**Tuning the density of TiSn3Se3S5 (P3m1) through the strain along [1-100] under uniaxial stress**

For TiSn3Se3S5 (P3m1), the goal is a density of 4.96 g/cm³, with a tolerance of 0.01 g/cm³. The setting to vary is the strain along [1-100] under uniaxial stress, and each run is a PBE+D3(BJ) calculation in GPAW 26.7.0. The available runs cover -2.4, -1.2, 0, +1.2 and +2.4 % and nothing in between.

At 0 %, the first calculation yields 4.90 g/cm³.

It is known that stretching a crystal usually lowers its density. With the current value too low, the search moves to −2.4 % and obtains 4.96 g/cm³. The value meets the target of 4.96 g/cm³ within the tolerance. The search is complete after two runs.